## Which pressure gives LiAuH2S2 (Pm) the wanted volume per atom

I looked for the pressure that brings the volume per atom of LiAuH2S2 (Pm) to 12.247 Å³, within 0.200 Å³, using PBEsol in VASP and trying one setting after another. Runs are possible only at 0, 3, 6, 9 and 12 GPa, so that is the set of settings to choose from.

To begin with I tried 6 GPa, which gave 12.697 Å³. The value so far was too high, and since pressure lowers the volume per atom, the next setting had to lie on the side that corrects this. I chose 12 GPa, which gave 11.680 Å³.

A straight line through the last two runs reaches the target at about 8.7 GPa, and the nearest setting available is 9 GPa, which gave 12.127 Å³. Since this lies within the tolerance, the search was complete after three runs.